The question here is at which shear strain between [001] and [010] the band gap of BaTiO3 (Amm2) reaches 2.03 eV, within 0.01 eV. We answer it with LDA calculations in GPAW 26.7.0. These calculations start from structures that had already been relaxed with r2SCAN. Only a fixed set of settings is available for runs, namely 0, +0.75, +1.5 and +2.25 %.

Our first run is at 0 %, with a result of 2.11 eV. The first run already used the setting at one end of the range, and the result came out too high. That leaves only the settings on one side, so the next run uses +1.5 %, which gives 2.03 eV. This falls inside the tolerance, so the search is finished.